### The Young's modulus of crystals of two elements: a search for a given value

The question was which of 14 crystals of two elements had a Young's modulus of 103.2 GPa, within 10.0 GPa. The Young's modulus was calculated for one candidate at a time with SevenNet-0 in SevenNet. Earlier calculations had provided the mean nearest-neighbour distance for every candidate. These values are given in the following table.

| candidate | structure | mean nearest-neighbour distance (Å) |
|---|---|---|
| Ta3Au | Pm-3n | 2.7017 |
| Si3Sn | R3m | 2.4123 |
| InPt3 | Cu3Au type | 2.8662 |
| ZnSe | wurtzite | 2.4871 |
| Mg3Sb2 | P-3m1 | 2.9104 |
| MgAg | R-3m | 2.8921 |
| K2O | antifluorite | 2.8017 |
| ZrRu | CsCl type | 2.8428 |
| FePt | P4/mmm | 2.7003 |
| GeC7 | P-43m | 1.6133 |
| ZrV3 | Fm-3m | 2.7364 |
| MgAg | P3m1 | 2.9114 |
| NbC | zinc blende | 2.1055 |
| Al2O3 | R-3 | 1.8591 |

For crystals of two elements, a larger mean nearest-neighbour distance had mostly coincided with a lower Young's modulus in earlier results, so candidates were selected with this in mind.

1. Starting with ZrV3, the Young's modulus was found to be 41.2 GPa.
2. Since the result was too low, the next candidate was chosen with a smaller mean nearest-neighbour distance. This was ZnSe (2.4871 Å), which gave 60.1 GPa.
3. A straight line through the last two results gave about 1.9186 Å for the mean nearest-neighbour distance at the target. The candidate left closest to this was Al2O3, at 1.8591 Å, and it gave 294.4 GPa.
4. From the last two results, a straight line suggested a mean nearest-neighbour distance of about 2.3716 Å. Among those left, Si3Sn was nearest at 2.4123 Å, and its result was 68.2 GPa.
5. The value fell short of the target, and NbC, whose mean nearest-neighbour distance of 2.1055 Å was smaller, was calculated next. It gave 110.8 GPa.

The calculation for NbC gave 110.8 GPa, which met the target of 103.2 GPa after five runs.